# Identifying a crystal with a prescribed minimum direct gap among films that contain thorium

Among 12 films that contain thorium, one with a minimum direct gap of 3.7 eV within 0.1 eV is sought. Candidates are calculated one after the other with PBEsol using the unnamed code.

The following table lists the mean nearest-neighbour distance of the candidates, taken from earlier calculations.

```json
[
  {"candidate": "ThSbTe(100)", "crystal structure": "P4/nmm", "film": "8.8 Å", "mean nearest-neighbour distance (Å)": 3.11},
  {"candidate": "ThGeO4(001)", "crystal structure": "I4_1/a", "film": "8.6 Å", "mean nearest-neighbour distance (Å)": 1.87},
  {"candidate": "ThHfAg2P2O2(100)", "crystal structure": "–", "film": "8 Å, Hf at the surface", "mean nearest-neighbour distance (Å)": 2.32},
  {"candidate": "ThSO(100)", "crystal structure": "P4/nmm", "film": "9.8 Å", "mean nearest-neighbour distance (Å)": 2.49},
  {"candidate": "Th2CeO6(001)", "crystal structure": "Immm", "film": "17.5 Å", "mean nearest-neighbour distance (Å)": 2.32},
  {"candidate": "ThSeO(100)", "crystal structure": "P4/nmm", "film": "4.0 Å", "mean nearest-neighbour distance (Å)": 2.51},
  {"candidate": "ThHfSi2O8(100)", "crystal structure": "I-4m2", "film": "3.4 Å", "mean nearest-neighbour distance (Å)": 1.72},
  {"candidate": "ThTi2O6(010)", "crystal structure": "C2/m", "film": "3.8 Å", "mean nearest-neighbour distance (Å)": 1.86},
  {"candidate": "Th5Si5Se4O16(110)", "crystal structure": "–", "film": "13 Å, Se at the surface", "mean nearest-neighbour distance (Å)": 1.85},
  {"candidate": "ThSiO4(110)", "crystal structure": "–", "film": "13 Å, O at the surface", "mean nearest-neighbour distance (Å)": 1.76},
  {"candidate": "ThBaTe4(110)", "crystal structure": "C2/m", "film": "5.7 Å", "mean nearest-neighbour distance (Å)": 2.99},
  {"candidate": "ThAgPO(100)", "crystal structure": "P4/nmm", "film": "4.0 Å", "mean nearest-neighbour distance (Å)": 2.37}
]
```

Earlier results for films that contain thorium show that those with a larger mean nearest-neighbour distance mostly have a smaller minimum direct gap. This tendency guides the choice of candidates here.

1. The first candidate is ThHfAg2P2O2(100), with a minimum direct gap of 0.4 eV.
2. Since the result falls short of the target, the next candidate is chosen with a smaller mean nearest-neighbour distance. This is ThHfSi2O8(100), with a mean nearest-neighbour distance of 1.72 Å, and its calculation yields 3.8 eV.

The result matches the target of 3.7 eV within the tolerance, so this crystal is identified as the one sought.